# Adjustment of biaxial strain in the (100) plane to reach a target maximum zone-centre phonon frequency without LO shift in MgGeP2 (I-42d)

The question considered here is the biaxial strain in the (100) plane at which MgGeP2 (I-42d) attains a maximum zone-centre phonon frequency without LO shift of 326 cm⁻¹, with a tolerance of 1 cm⁻¹. Calculations with SevenNet-0, carried out in SevenNet, are used to answer it. Calculations are available only at -2, -1, 0, +1 and +2 %.

Starting at −1 %, the calculation gives 336 cm⁻¹. The value is too high, and one run alone does not indicate the direction of change. A second run at +1 % is therefore made, giving 329 cm⁻¹. A linear estimate from the last two runs places the target at about +1.9 %. The run is made at +2 %, the nearest available setting, and gives 326 cm⁻¹. With this result inside the tolerance, the search is complete after three runs.